# Selection of a crystal with a target elastic constant C11 from crystals of space group P-43m

This section describes a search among 13 crystals of space group P-43m for an elastic constant C11 of 79.08 GPa, with a tolerance of 2.00 GPa. Calculations are performed with PET-OMAD-S in UPET 0.3.1, one candidate at a time. Below, each candidate is listed with its volume per atom from earlier calculations.

```
candidate  volume per atom (Å³)
Li3NbTe4                 34.109
Zn4TeSe3                 23.744
Cd4TeSe3                 29.603
Ga4SbP3                  22.006
Al3InSb4                 30.341
Al4As3P                  22.250
Ga4As3P                  22.021
Mg3Cu3Sb4                23.856
Cu3SbTe4                 24.058
Zn3Cu3P4                 16.153
CaYCu3S4                 21.529
In4SbP3                  27.504
Mg3Sb2As4                27.639
```

Earlier results for crystals of space group P-43m show that those with a larger volume per atom mostly have a lower elastic constant C11. This is used to guide the choice of candidates.

As the first candidate, Mg3Cu3Sb4 is calculated, and its elastic constant C11 comes out as 64.90 GPa. The last result falls short of the target. A candidate with a smaller volume per atom is therefore calculated: CaYCu3S4 (21.529 Å³), which yields 98.65 GPa. A linear estimate from the last two results places the target near a volume per atom of 22.878 Å³. The closest remaining candidate is Al4As3P, at 22.250 Å³, which yields 103.71 GPa. The result for Al4As3P moved away from the target, contrary to the rule of thumb, which shows that the volume per atom is not the only factor. The search is continued. A larger volume per atom is sought in the next candidate because the last result lies above the target. This leads to Zn4TeSe3, with 23.744 Å³, which gives 80.38 GPa. With this result inside the tolerance, the crystal is identified as the one sought, after four runs.